## Screening of crystals that contain lanthanum for mean nearest-neighbour distance

Which of 11 crystals that contain lanthanum has a mean nearest-neighbour distance of 3.128 Å, within 0.030 Å? The mean nearest-neighbour distance is calculated for one candidate at a time with PBEsol in VASP.

The mean atomic mass of each candidate is already known:

```
candidate	structure	mean atomic mass (u)
LaScIn2O6	P-6m2	51.0
LaScCdO4	I4mm	51.5
K2LaNdO4	I-4m2	53.2
La2FeS2O2	C2/m	61.4
LaSc3As4	Pm-3m	71.7
La3Al2Ga2Cl	Cm	80.7
LaAl2Bi5O12	Cm	71.5
LaInTeSe	R3m	115.1
KLaZrSnO6	I-4	48.4
LaAsO4	I4_1/a	46.3
RbLaCuO3	Imm2	56.0
```

Candidates are selected according to a trend among crystals that contain lanthanum: earlier results show that a higher mean atomic mass mostly goes with a larger mean nearest-neighbour distance.

For KLaZrSnO6, the first candidate, the mean nearest-neighbour distance comes out as 2.173 Å. To raise the result, La3Al2Ga2Cl, with a higher mean atomic mass of 80.7 u, is calculated next: 2.773 Å. Since the value is too low, LaInTeSe follows, with its higher mean atomic mass of 115.1 u. The result is 3.112 Å. This meets the target of 3.128 Å within the tolerance, so the crystal is the one looked for.